The question addressed by these PBEsol calculations in VASP is at which pressure the lattice parameter c of In3BrO4 (P4/mmm) equals 7.96 Å, within a tolerance of 0.04 Å. Only the settings 0, 4, 8 and 16 GPa were available for the runs.

The first run, at 4 GPa, gives 8.23 Å. At this point the result is too high. It is known that pressure usually shortens the lattice parameters. This points the search toward 16 GPa, where the value is 7.66 Å. According to a straight line through the previous two runs, the target lies at about 9.7 GPa. At 8 GPa, the setting closest to this, the calculation gives 7.96 Å. Since this falls within the tolerance, the search is finished.